Here the question is which of 10 crystals of three elements reaches a Debye temperature of 174 K, within 9 K. The candidates are calculated with r2SCAN in GPAW, one at a time. The following table lists the candidates together with their mean atomic mass, which is already known.

\begin{tabular}{lrr}
\hline
candidate & structure & mean atomic mass (u) \\
\hline
HgCdTe2 & P4/mmm & 142.05 \\
Al3AsP2 & Imm2 & 36.30 \\
HfZn3Ga3 & R-3m & 83.40 \\
AlB3Sb4 & Amm2 & 68.31 \\
Sc2ZnPd & Heusler & 65.43 \\
Cd4Te3Se & Amm2 & 113.93 \\
NaLiCl2 & P4/mmm & 25.21 \\
LiPd2Si & Heusler & 61.97 \\
Ca2LiIn & Heusler & 50.48 \\
In2AsP & P4/mmm & 83.88 \\
\hline
\end{tabular}

In earlier results for crystals of three elements, the mean atomic mass and the Debye temperature have mostly moved in opposite directions, so that a higher mean atomic mass usually means a lower Debye temperature. We follow this pattern when choosing the next candidate.

1. First we calculate AlB3Sb4 and obtain 402 K.
2. This is above the target. A higher mean atomic mass should help. HgCdTe2 has a mean atomic mass of 142.05 u, and its result is 176 K.

This matches the target within the tolerance, so this crystal is the one we were looking for.